Search among crystals that contain molybdenum for a target band gap

The search concerns 9 crystals that contain molybdenum, of which one with a band gap of 0.68 eV (within 0.03 eV) is wanted. Each band gap is calculated separately with optB88-vdW in CP2K 2026.2. Structures relaxed previously with r2SCAN+D3(BJ) were used for these calculations.

The mean atomic mass of each candidate is already known and is listed below.

```
candidate	structure	mean atomic mass (u)
Mo4Te3SeS4	Pm	81.2
W3MoTe4Se4	Cm	122.8
WMo3Se4S4	P3m1	76.3
WMoTe2Se2	Pm	115.5
W2Mo2Se5S3	Cm	87.6
W2MoSnS8	P3m1	69.9
TaWMo2S8	Imm2	67.8
NbMoS4	P-3m1	52.8
WMoTeSe2S	Pm	99.6
```

For crystals that contain molybdenum, a higher mean atomic mass has mostly been found together with a larger band gap. The next candidate is chosen on this basis.

1. A band gap of 0.86 eV is obtained for the first candidate, W2Mo2Se5S3.
2. This is too high, so a crystal with a lower mean atomic mass is taken next: Mo4Te3SeS4, with 81.2 u. It gives 0.75 eV.
3. From a linear estimate through the last two results, the target corresponds to a mean atomic mass of about 77.1 u. The closest remaining candidate is WMo3Se4S4, with 76.3 u, which yields 0.53 eV.

The search ends without a match. The mean atomic mass of the wanted crystal is placed between 76.3 u and 81.2 u by the results so far and by the rule that guided the search. None of the candidates not yet tried lies in that range. Closest was Mo4Te3SeS4, at 0.75 eV.